The density of VCrNi8 (P4/m) as a function of biaxial strain in the (001) plane: locating the target

We want the biaxial strain in the (001) plane at which the density of VCrNi8 (P4/m) comes to 9.16 g/cm³, give or take 0.02 g/cm³, and we are finding it with PBEsol in VASP. Runs are only possible at -2.4, -1.2, 0, +1.2 and +2.4 %.

The first run, at 0 %, gives 9.01 g/cm³. Our current value is too low, and stretching a crystal usually lowers its density. That tells us which side to search, so the next setting was -2.4 %, giving 9.20 g/cm³. The results at -2.4 % and 0 % bracket the target, so we tried -1.2 % in the middle ground and got 9.10 g/cm³. Between the neighbouring settings -2.4 % and -1.2 % lies the target of 9.16 g/cm³, and neither result lands within the tolerance. The nearest is -2.4 % at 9.20 g/cm³. For reference, a straight line through both results hits 9.16 g/cm³ at about -1.9 %.